Goal: a mean nearest-neighbour distance of 2.546 Å for AlGaIn2SbAs3 (Cm), within 0.001 Å, by adjusting the strain along [100] under uniaxial stress. Calculations: PBEsol, GPAW 26.7.0. The only settings available for runs are -4.5, -3, -1.5 and 0 %.

First run: -4.5 %, result 2.524 Å. The result so far is too low. Since stretching a crystal usually moves its atoms apart, I moved to -3 %, which gives 2.531 Å.

By a straight line through the two latest results the target lies at about +0.2 %. At 0 %, the closest available, I get 2.546 Å. That is within the tolerance, so the search ends here.